This brief seeks the strain along [100] under uniaxial stress that brings the minimum direct gap of SiGeO4 (Cmmm) to 5.014 eV within 0.005 eV, using G0W0@PBE in VASP. The crystal structures had been relaxed beforehand with PBE. The choice of setting is confined to 0, +0.5, +1 and +1.5 %.

The search starts at 0 %, which gives 5.051 eV.

Too high at the first, end-of-range setting. That leaves settings on one side only. The next, +1 %, gives 4.984 eV.

A straight line through the last two runs reaches the target at about +0.55 %. The nearest available setting is +0.5 %, which gives 5.017 eV.

This is within the tolerance, so the search ends.